Biaxial strain in the (0001) plane as a handle on the mean nearest-neighbour distance of GaInSbAs (R3m)

Here's a search for the biaxial strain in the (0001) plane at which GaInSbAs (R3m) has a mean nearest-neighbour distance of 2.6075 Å (tolerance 0.0020 Å). All runs are PBE, done in VASP 6.6.1. For reference, the setup only allows runs at -4.5, -3, -1.5 and 0 %.

At 0 %, the first calculation comes out at 2.6550 Å. The current value is too high, and stretching a crystal usually moves its atoms apart. That makes -1.5 % the sensible next step. It gave 2.6384 Å.

The linear estimate from the last two runs is about -4.3 %. I used the nearest available setting, -4.5 %, and got 2.6074 Å. Good enough, as it's inside the tolerance, and the search ends there.